Isotropic strain needed for a target shortest interatomic distance of CdCu2GeSe4 (I-42m)

The question is at which isotropic strain the shortest interatomic distance of CdCu2GeSe4 (I-42m) comes to 2.345 Å, within 0.004 Å. The runs use PBEsol in the unnamed code. The choice of setting is limited to -3, -2.25, -1.5, -0.75 and 0 %.

Run 1 is at 0 %. It gives 2.382 Å.

The value is too high. We know that stretching the lattice lengthens the bonds. So we move to −0.75 %. The result is 2.364 Å.

Drawing a straight line through the last two results points to about −1.54 %. The next run is at −1.5 %, the nearest possible. It gives 2.345 Å.

The result is close enough to the target. No further run is needed.

All runs described above are given below, in order.

| strain (%) | shortest distance (Å) |
|---|---|
| 0 | 2.382 |
| −0.75 | 2.364 |
| −1.5 | 2.345 |